Here I try to find, out of 11 crystals that contain hafnium, one whose formation energy is -1.228 eV/atom within 0.060 eV/atom. Each candidate is calculated separately with PET-OMAD-S in UPET. For each candidate, the volume per atom is available from earlier calculations:

```
candidate  structure  volume per atom (Å³)
HfNbC            R3m                  14.9
YHf2B6          R-3m                  10.4
Hf2Ti3N5        Immm                  10.2
Hf2TiN3       I4/mmm                  10.8
HfTa2CN2        P3m1                  11.0
HfNb2N3       I4/mmm                  10.9
HfSi3C4         Amm2                  11.7
Hf3TiN4        P-6m2                  10.9
HfTiN2          C2/m                  10.4
Hf2Zn3Rh3       P4mm                  15.3
Hf2NbC2N        I4mm                  11.5
```

For crystals that contain hafnium, a larger volume per atom has mostly gone with a higher formation energy in earlier results, and this guided my choice.

For Hf2Zn3Rh3, the first candidate, I get -0.552 eV/atom. To bring the value down, I pick HfNbC, with a smaller volume per atom (14.9 Å³), and get -0.609 eV/atom. The result is too high. I move to a smaller volume per atom and try Hf2NbC2N (11.5 Å³), which gives -1.234 eV/atom. So this crystal is the one I was looking for, found after three runs.